Calculations with CP2K, using LDA, are employed to determine the biaxial strain in the (001) plane at which the density of Al5GaAs2P4 (Cm) equals 3.236 g/cm³ to within 0.008 g/cm³. Calculations are, however, available only at -2, -1, 0, +1 and +2 %, so the answer must be drawn from these settings alone.

We begin at 0 %, which gives 3.195 g/cm³.

-1 % is the setting taken next. The reasoning is straightforward: the value is at present too low, and stretching a crystal usually lowers its density. At -1 % the calculation gives 3.234 g/cm³.

The target of 3.236 g/cm³ is thereby met to within the tolerance, and the search stops here.